Suppose we need the mean nearest-neighbour distance of MgZnS2 (Cm) to be 2.381 Å, within 0.002 Å. We find the biaxial strain in the (001) plane that achieves this by calculating with r2SCAN in VASP 6.6.1 at one setting after another. The available settings are -1.2, 0, +1.2 and +2.4 %. Any answer therefore has to be one of these values.

We begin at 0 % and obtain 2.363 Å. The result so far is too low. Since stretching a crystal usually moves its atoms apart, the next setting should lie on the side that corrects this, so we ran +1.2 %, which gave 2.374 Å. Drawing a straight line through the last two results, we expect the target near +2.0 %. We take the closest setting we can, +2.4 %, and get 2.382 Å. This meets the target within the tolerance, and the search stops here. All together, three runs were made.

To see the runs side by side, the table below gives each of them in the order it was carried out.

| strain (%) | mean nearest-neighbour distance (Å) |
|---|---|
| 0 | 2.363 |
| 1.2 | 2.374 |
| 2.4 | 2.382 |